Here we search for the thickness of a film with (110) faces that gives GeN2 (Pa-3) a mean nearest-neighbour distance of 1.54 Å, to within 0.01 Å. The calculations are done with r2SCAN, using the unnamed plane-wave code. Before we look for an answer, keep in mind that calculations can only be run at a fixed set of settings, namely 5, 6.6, 8.3 and 9.9 Å.

The first run, at 9.9 Å, gives 1.59 Å.

With 8.3 Å, the next run gives 1.58 Å. We chose this setting because the first run, made at one end of the range, gave a value that was too high, which leaves only the settings on one side.

We are closer now, though not yet there. Continuing the same way to 5 Å gives 1.54 Å.

This is within the tolerance, so we stop. In total the search needed three runs.